For LiGaO2 (P4/mmm), which share of Ga replaced by Al brings the density to 3.660 g/cm³, give or take 0.090 g/cm³? We find out by running PBEsol in Quantum ESPRESSO. Keep in mind that the runs are limited to 0, 33.3, 66.7 and 100 %.

At 33.3 %, the first result is 4.876 g/cm³. Too high so far. A second run at 0 %, to learn the direction, gives 5.430 g/cm³. Wrong direction. Going to the other side, at 66.7 %, we get 4.290 g/cm³. Still short of the target, so we push on to 100 %, which gives 3.662 g/cm³. This lands close enough to 3.660 g/cm³, and we stop.